Which of these 10 crystals that contain gallium has an elastic constant C11 of 147 GPa, to within 7 GPa? To find out, we calculate the elastic constant C11 for one candidate at a time, using PBE in the unnamed plane-wave code. Earlier calculations give us the formation energy of every candidate. These values are collected in the following table.

\begin{tabular}{lr}
\hline
candidate & formation energy (eV/atom) \\
\hline
Ga7Sb3AsP3 (R3) & -0.2648 \\
GaPb2SbO6 (P4/mmm) & -1.2987 \\
ScGa2N3 (P6\_3mc) & -0.7868 \\
Al2GaSb2As (P3m1) & -0.2393 \\
AlGaIn2N4 (P3m1) & -0.2941 \\
Al2Ga2AsN3 (R3m) & -0.5197 \\
Ca6GaN5 (P6\_3/mcm) & -0.7831 \\
GaP (wurtzite) & -0.4245 \\
Y2Sc3GaN6 (R3) & -1.3986 \\
Ba6GaN5 (P6\_3/mcm) & -0.4347 \\
\hline
\end{tabular}

Earlier results for crystals that contain gallium show that those with a higher formation energy mostly have a lower elastic constant C11. We can use this to guide our choice among the candidates.

1. We start with Al2GaSb2As, whose elastic constant C11 comes out as 99 GPa.
2. Too low. So the next pick has a lower formation energy. Al2Ga2AsN3, with -0.5197 eV/atom, gives 206 GPa.
3. A linear estimate from the last two results suggests a formation energy of about -0.3651 eV/atom. Among the crystals still left, GaP is nearest, at -0.4245 eV/atom. Its result is 150 GPa.

The result for GaP, 150 GPa, meets the target of 147 GPa. The search is finished after three runs.